A crystal of specified formation energy from crystals of space group P3m1 that contain fluorine

Among 9 crystals of space group P3m1 that contain fluorine, one with a formation energy of -3.022 eV/atom, within 0.090 eV/atom, is sought. Candidates are calculated one at a time with SevenNet-0 in SevenNet 0.13.0. Earlier calculations provide the volume per atom of every candidate, listed below.

| candidate | volume per atom (Å³) |
|---|---|
| CsTlSnF6 | 20.93 |
| CsTiTlF6 | 18.66 |
| RbTlSnF6 | 18.29 |
| MgZnNF | 14.10 |
| TlAuSnF6 | 16.55 |
| MgHgNF | 15.89 |
| MgCuNF | 13.74 |
| KTlSnF6 | 17.46 |
| KTiTlF6 | 16.69 |

The choice is guided by earlier results for crystals of space group P3m1 that contain fluorine: where the volume per atom is larger, the formation energy is mostly lower. The search starts with MgCuNF, whose formation energy comes out as -0.779 eV/atom. The result is too high, so CsTiTlF6 follows, with a larger volume per atom of 18.66 Å³. It yields -3.007 eV/atom. With the result inside the tolerance of the target, this crystal is the one sought. The search took two runs.